## Which of the crystals that contain strontium meets a formation energy target

One candidate at a time, the formation energy is calculated with PBE in GPAW until one of 10 crystals that contain strontium gives -2.9766 eV/atom within 0.1000 eV/atom.

Known volume per atom per candidate, taken from previous calculations:

```
candidate     structure  volume per atom (Å³)
BaSr2HfTi2O9      P-3m1                 13.18
Sr2TiNbO6         Fm-3m                 12.80
SrMg3          P6_3/mmc                 30.05
BaSrBi             Imm2                 43.33
SrCeO3             P3m1                 15.74
K2SrSnCl6        P4/mmm                 35.70
Sr2AgCBr         P4/mmm                 25.78
SrSnO3             Imma                 13.69
SrGeN2           P4/nmm                 14.41
Sr2ZrHfS6         P-3m1                 25.02
```

Guide for the search: in crystals that contain strontium, earlier results pair a larger volume per atom mostly with a higher formation energy.

The first candidate, SrSnO3, gives -2.2044 eV/atom. A smaller volume per atom should lower the result. Candidate Sr2TiNbO6 (12.80 Å³) gives -3.0053 eV/atom. This crystal is the one sought. Search complete.